Setting strain along [110] under uniaxial stress for a target maximum zone-centre phonon frequency without LO shift in Al2RhRu (P4/mmm)

The question is at which strain along [110] under uniaxial stress the maximum zone-centre phonon frequency without LO shift of Al2RhRu (P4/mmm) reaches 361.8 cm⁻¹, within 0.5 cm⁻¹. Calculations with MACE-MPA-0 in MACE answer it. Only the settings -2, -1, 0, +1 and +2 % are available for runs.

Run one is at 0 %. It gives 358.2 cm⁻¹. The value is too low. One run gives no direction. The second run, at -2 %, yields 363.5 cm⁻¹. By a linear estimate, the target lies near -1.4 %. The next run uses -1 %, which is nearest. It gives 360.8 cm⁻¹. No available setting meets the target of 361.8 cm⁻¹. The two neighbouring settings -2 % and -1 % bracket it. Both results fall outside the tolerance. The nearest is -1 %, which gives 360.8 cm⁻¹. Linear interpolation puts the target near -1.4 %.

The runs are summarized below. The rows follow the sequence of calculations.

```
strain (%)	max. phonon at Γ, no LO shift (cm⁻¹)
0	358.2
-2	363.5
-1	360.8
```